We search 11 crystals of three elements for a formation energy of -2.284 eV/atom, within 0.090 eV/atom, using PBEsol calculations in the unnamed plane-wave code, one candidate after another.

Each candidate's mean atomic mass is given below. It does not need to be calculated:

```
candidate              mean atomic mass (u)
In2AuSb3 (Cc)                         132.0
CoNiPd2 (Pmm2)                         82.6
ZrHf3N4 (P4/mmm)                       85.3
Hf2Sb2O7 (Fd-3m)                       64.8
ScIrAs (P-62m)                        104.0
HfVS4 (P2_1/m)                         59.6
Ti2CrN3 (C2/c)                         31.6
AlGaAu (half-Heusler)                  97.9
Al3Ni2Ru (P4/mmm)                      49.9
ScAsO4 (I-4)                           30.6
In8Ag3Au (Pm-3m)                      119.9
```

Earlier results for crystals of three elements show that those with a higher mean atomic mass mostly have a higher formation energy, and this guides the choice.

The search begins with HfVS4, whose formation energy is -1.140 eV/atom. The result is too high, so the search moves to a lower mean atomic mass. For ScAsO4, with 30.6 u, the value is -2.203 eV/atom. Here the search ends, since this is the crystal we wanted.